The question is which of 10 films that contain tantalum has a density of states near the Fermi level of 0.67 states/eV per atom, within 0.02 states/eV per atom. To answer it, the density of states near the Fermi level is calculated with PBEsol in SIESTA 5.4.2, one candidate after the other. Earlier calculations give the mean nearest-neighbour distance for every candidate, as shown in the table.

| candidate | crystal structure | film | mean nearest-neighbour distance (Å) |
|---|---|---|---|
| TiTaNi2Si4(001) | – | 10 Å, Ta at the surface | 2.3541 |
| Ta2Al3Cu3(100) | – | 8 Å, Cu at the surface | 2.5919 |
| TaHgS2(11-20) | R-3m | 5.0 Å | 2.5332 |
| Ti2Ta(11-20) | – | 9 Å, Ta at the surface | 2.7089 |
| TaWMo(010) | Fmm2 | 9.2 Å | 2.7130 |
| TaAlNiRu(110) | P4mm | 4.2 Å | 2.4905 |
| TiTaSi4(001) | – | 9 Å, Ta at the surface | 2.5416 |
| TaNbCN(100) | Pmm2 | 7.8 Å | 2.1233 |
| TaP(11-20) | WC type | 10.0 Å | 2.4829 |
| TaW(110) | – | 9 Å, Ta at the surface | 2.7298 |

Earlier results for films that contain tantalum show that those with a larger mean nearest-neighbour distance mostly have a higher density of states near the Fermi level. This guides the choice of candidates. The first candidate is Ta2Al3Cu3(100), and its density of states near the Fermi level comes out as 0.94 states/eV per atom. Too high. A smaller mean nearest-neighbour distance should help, so TaAlNiRu(110) (2.4905 Å) comes next and yields 0.67 states/eV per atom. This crystal is the one that was looked for, and the search ends here.